Calculations with PBEsol, performed in VASP, are used to determine the biaxial strain in the (001) plane at which the volume per atom of Cr2CuS4 (I4_1/amd) equals 16.521 Å³ to within 0.030 Å³. Within this study, a crystal can be evaluated at -2, -1, 0, +1 and +2 % only.

The first run, at 0 %, gives 16.210 Å³. So far the value is too low. It is known that stretching a crystal usually gives it more volume. The search therefore moves to +1 %, and the result is 16.371 Å³. A linear estimate from the last two runs places the target near +1.9 %. The closest setting available is +2 %, which yields 16.524 Å³. This value satisfies the tolerance, and the search therefore ends.